The question was which of 12 crystals that contain tin reaches a band gap of 1.50 eV within 0.09 eV, and we answered it by calculating one candidate at a time with AM05 in SIESTA 5.4.2. All structures were relaxed with PBEsol before these calculations. For each candidate the mean atomic mass was known beforehand, as the table shows.

\begin{tabular}{lrr}
\hline
candidate & structure & mean atomic mass (u) \\
\hline
Ag3Sn & Pmmn & 110.58 \\
BaSnO3 & cubic perovskite & 60.81 \\
CdSnO3 & R-3 & 55.82 \\
LuNi2Sn & Heusler & 102.77 \\
Sr3Ti2SnO9 & P4/mmm & 41.42 \\
SnGeSiC & P3m1 & 57.86 \\
Ge5Sn7 & Pmm2 & 99.51 \\
TiSn2Pb3O9 & Pm & 70.06 \\
Si2GeSnO8 & Imm2 & 31.29 \\
Ba2ZrSnO6 & P4/mmm & 58.06 \\
Sr3Zr2SnO9 & P4/mmm & 47.20 \\
NbMnSn2 & P2\_1 & 96.32 \\
\hline
\end{tabular}

The choice is guided by earlier results for crystals that contain tin, in which a higher mean atomic mass mostly came with a smaller band gap.

1. Starting with Ge5Sn7, we obtain 0.00 eV.
2. This is too low, so we turned to a crystal with a lower mean atomic mass: Ba2ZrSnO6, whose mean atomic mass is 58.06 u, gives 2.06 eV.
3. A straight line through the last two results puts the target at a mean atomic mass of about 69.33 u. Of the remaining candidates, TiSn2Pb3O9 (70.06 u) comes nearest, and it gives 1.50 eV.

The result falls within the tolerance, so this is the crystal the search was looking for.